From a set of 10 crystals of space group R3m, a crystal with a shear modulus of 4.0 GPa is sought, with a tolerance of 0.3 GPa. The shear modulus is computed for one candidate at a time using optB88-vdW in CP2K. Values of the formation energy from earlier calculations are available for each candidate and are shown in the table below.

| candidate | formation energy (eV/atom) |
|---|---|
| SnBiSbTe4 | -0.226 |
| ReTeS | -0.069 |
| InSe | -0.527 |
| BiSbTeSe2 | -0.244 |
| GaInSe2 | -0.534 |
| Al2SbAs | -0.422 |
| BiSbTe2Se | -0.239 |
| InBSb2 | 0.442 |
| ReSeS | -0.266 |
| LiAgCl2 | -1.332 |

In earlier results for crystals of space group R3m, those with a higher formation energy have mostly shown a higher shear modulus. The search makes use of this relation when selecting candidates. The first candidate is InBSb2, whose shear modulus comes out as 21.8 GPa. The value lies above the target. The search therefore moves to GaInSe2, whose formation energy of -0.534 eV/atom is lower, and obtains 15.4 GPa. As the result is too high, a candidate with a lower formation energy is taken next. For LiAgCl2 (-1.332 eV/atom), the calculation gives 4.0 GPa. At 4.0 GPa, the value for LiAgCl2 is sufficiently close to 4.0 GPa, completing the search after three runs.